### Which biaxial strain in the (0001) plane gives Cr3Co3Ir2 (P-6m2) the wanted volume per atom

This section looks for the biaxial strain in the (0001) plane at which the volume per atom of Cr3Co3Ir2 (P-6m2) is 11.311 Å³, within 0.020 Å³. All runs use LDA in VASP. Calculations can be carried out only at the following settings: -0.8, 0, +0.8 and +1.6 %.

Starting at 0 %, the result is 11.192 Å³. At this stage the value is too low. Given that stretching a crystal usually gives it more volume, +0.8 % is the setting to try next, and it gives 11.313 Å³.

This meets the target of 11.311 Å³ within the tolerance, and no further runs are needed after two runs. Between the runs, interpolation puts the point of exactly 11.311 Å³ at about +0.787 %.